We have 10 crystals that contain hafnium and want one with a maximum zone-centre phonon frequency without LO shift of 865.1 cm⁻¹, allowing 20.0 cm⁻¹. Calculations with MACE-MPA-0 in MACE are made for one candidate at a time.

The mean nearest-neighbour distance of each candidate is known from earlier calculations and is listed below.

```
candidate      structure  mean nearest-neighbour distance (Å)
HfTi2IrSi4            Pm                               2.4860
HfWO5                 Pm                               1.9340
NaLaHf2O6         P4/mmm                               2.2103
Zr4HfN5             I4/m                               2.2698
Zr2HfSi2GeN8          Cm                               1.8512
Zr4Hf3In            Pmm2                               3.1254
HfGa4Si2GeO14         Cm                               1.7589
ZrHf4N5             I4/m                               2.2430
KHf2RuO6            C2/m                               2.0596
HfNb5N6            P-6m2                               2.2227
```

Among crystals that contain hafnium, a larger mean nearest-neighbour distance has mostly gone together with a lower maximum zone-centre phonon frequency without LO shift in earlier results, and this guides our choice.

Starting with KHf2RuO6, we obtain 697.6 cm⁻¹. Since we are below the target, we choose a crystal with a smaller mean nearest-neighbour distance. Zr2HfSi2GeN8, at 1.8512 Å, gives 812.0 cm⁻¹. This is too low, so we turn to a crystal with a smaller mean nearest-neighbour distance: HfGa4Si2GeO14, whose mean nearest-neighbour distance is 1.7589 Å. It gives 1029.6 cm⁻¹. The search stops here without finding the crystal. The rule we followed, together with what we have computed, points to a mean nearest-neighbour distance between 1.7589 Å and 1.8512 Å, but no candidate left to try has a value there. Of the crystals examined, Zr2HfSi2GeN8 came nearest, with 812.0 cm⁻¹.